Target for this series: a minimum direct gap of 1.73 eV for LiGaO2 (P4/mmm), within 0.02 eV, by adjusting the strain along [001] under uniaxial stress. Calculations are done with LDA in VASP 6.6.1. The accessible settings are limited to -1.6, -0.8, 0, +0.8 and +1.6 %, and the answer is therefore confined to these values.

At 0 %, the result was 1.48 eV.

As the value is too low and the direction is not yet known, a second point was calculated at +1.6 %. The result was 1.24 eV.

A linear estimate from the last two results places the target near -1.67 %. The run at -1.6 %, the closest setting available, gave 1.72 eV.

The target is thus met within the tolerance, and the search concludes.